At which biaxial strain in the (110) plane does the maximum zone-centre phonon frequency without LO shift of In2AsP (P-4m2) reach 326.6 cm⁻¹, within 0.5 cm⁻¹? Calculations with GFN1-xTB in tblite 0.8.0 answer this. Calculations can be done at -0.8, 0, +0.8 and +1.6 % and at no other setting.

The first run, at +1.6 %, gives 322.5 cm⁻¹. A value that is too low at the outermost setting leaves a single direction open. The search therefore continues with +0.8 % and obtains 324.6 cm⁻¹.

A straight line through the last two runs reaches the target at about +0.04 %. The nearest setting available is 0 %, which gives 326.9 cm⁻¹. This is within the tolerance, and the search ends.